**Shear modulus of C (diamond) as a function of pressure**

We want the pressure at which C (diamond) has a shear modulus of 535.2 GPa, with a tolerance of 1.0 GPa. Each run is a PBEsol calculation in Quantum ESPRESSO 7.5. The available settings are 0, 3, 6, 9 and 12 GPa. Values between them cannot be run.

At 0 GPa, the first run gives 529.3 GPa.

The result of the first run, made at the edge of the range of settings, was below the target. This leaves settings on one side only. Of these, 3 GPa is run next, with the result 535.4 GPa.

This result is within the tolerance, and the search ends after two runs.